This page records a search for the strain along [001] under uniaxial stress that brings the volume per atom of Cr2Al (I4/mmm) to 12.260 Å³ (tolerance 0.005 Å³), using PBEsol as implemented in Quantum ESPRESSO. The setting may take the values 0, +0.5, +1 and +1.5 % and no others.

The first run, at 0 %, gives 12.198 Å³. The result up to this point is too low. Given that stretching a crystal usually gives it more volume, the setting +0.5 % is taken next, and it gives 12.229 Å³. From a linear estimate based on the last two runs, about +1.00 % is expected to give the target. The calculation is therefore run at +1 % and returns 12.259 Å³. This result is close enough to the target, within the stated tolerance, and the search ends at this point.